Mean nearest-neighbour distance of Li2MoGeO6 (R-3) as a function of shear strain between [11-20] and [1-100]

At what shear strain between [11-20] and [1-100] does Li2MoGeO6 (R-3) have a mean nearest-neighbour distance of 1.901 Å, within 0.001 Å? Calculations with PBEsol in ABINIT 10.8.3 answer this. Calculations are available only at the following settings: 0, +1.5, +3 and +4.5 %.

The search begins at 0 %, with a result of 1.905 Å. Too high a value at the very first setting, which lies at one end of the range, leaves settings on one side only. Of these, +1.5 % is tried next and gives 1.903 Å.

A straight line through the last two runs reaches the target at about +3.0 %. The nearest available setting is +3 %, which gives 1.901 Å. That result meets the target of 1.901 Å within the tolerance, so no further runs are needed.